Goal: find among 10 crystals of three elements one with a maximum zone-centre phonon frequency without LO shift of 192.8 cm⁻¹ within 30.0 cm⁻¹. Candidates are calculated one after another using PBEsol in VASP 6.6.1. For each candidate, the volume per atom is already known from earlier calculations. The values are:

```
candidate	structure	volume per atom (Å³)
Tl3AsS3	R3m	25.67
Cu2AgRu	I-4m2	13.34
Lu3InC	Pm-3m	21.03
KAsF6	R-3m	14.44
WMoN2	Pmm2	10.02
V2Si2O7	Fd-3m	8.59
Nb2CuAg	P4mm	16.14
TiWN	P3m1	11.94
ZrSiO4	P4/nbm	9.68
InCd2Ag	F-43m	20.80
```

Known trend for crystals of three elements: as volume per atom rises, maximum zone-centre phonon frequency without LO shift mostly falls. The choice of candidates follows this.

The search starts with InCd2Ag, which gives 107.7 cm⁻¹. Too low. So the next pick has a smaller volume per atom. Nb2CuAg, with 16.14 Å³, gives 200.8 cm⁻¹. The target was 192.8 cm⁻¹. This crystal meets it. No further candidates are needed.